Strain along [0001] under uniaxial stress required for a specified mean nearest-neighbour distance in Al2CoPt (P3m1)

The task is to determine the strain along [0001] under uniaxial stress that brings the mean nearest-neighbour distance of Al2CoPt (P3m1) to 2.529 Å within 0.001 Å. All runs use CHGNet 0.3.0 in the chgnet package. Runs are available only at the following settings: 0, +1, +2 and +3 %.

The first run, at 0 %, gives 2.518 Å.
Value so far: too low. Known behaviour: stretching a crystal usually moves its atoms apart. Next setting: +2 %, result 2.529 Å.
The result meets the target of 2.529 Å within tolerance. The search ends after two runs.